Target: a density of states near the Fermi level of 0.589 states/eV per atom for HfTi2NbSi4 (Pmmm), within 0.005 states/eV per atom. The biaxial strain in the (001) plane is varied in PBEsol runs with GPAW. The only available settings are -2, -1, 0, +1 and +2 %.

Starting at 0 % gives 0.552 states/eV per atom.

Too low. One run gives no direction, so the second is at -2 %, giving 0.497 states/eV per atom.

Drawing a straight line through the last two results puts the target near +1.3 %. The closest available setting is +1 %, which gives 0.573 states/eV per atom.

A straight line through the two latest runs hits the target at about +1.6 %. At +2 %, the nearest available setting, the result is 0.589 states/eV per atom.

That meets the target: at +2 %, the result is 0.589 states/eV per atom, after four runs.

All runs described above, in the order they were made:

| strain (%) | DOS within 0.2 eV of the Fermi level (states/eV per atom) |
|---|---|
| 0 | 0.552 |
| -2 | 0.497 |
| 1 | 0.573 |
| 2 | 0.589 |